**Finding the share of Hf replaced by Ti at which Hf (hcp) reaches a target lattice parameter b**

The question here is at which share of Hf replaced by Ti the lattice parameter b of Hf (hcp) reaches 5.199 Å, within 0.020 Å. Calculations with PET-OMat-S in UPET 0.3.1 are used to answer it. Only the settings 0, 25, 50, 75 and 100 % were available for the runs.

With 0 % as the first setting, the result is 5.538 Å.

A value that is too high at an end of the range leaves just one direction to go. So the search moves to 50 %. This run gives 5.293 Å.

A straight line through the last two runs reaches the target at about 69 %. The nearest available setting is 75 %, and it gives 5.189 Å.

Since this result is close enough to the target of 5.199 Å, the search ends.